Finding the biaxial strain in the (001) plane that gives Al2SnO5 (Cmcm) a chosen volume per atom

Below, the biaxial strain in the (001) plane is varied for Al2SnO5 (Cmcm) until its volume per atom lies within 0.010 Å³ of 11.198 Å³. The calculations were done in MACE 0.3.16 with MACE-MPA-0. Keep in mind that runs exist for -0.8, 0, +0.8 and +1.6 % only.

We start at 0 %, which gives 11.284 Å³. Given that the value is too high and that stretching a crystal usually gives it more volume, the appropriate next setting is -0.8 %. It yields 11.196 Å³. Since this is within the tolerance, the search is complete.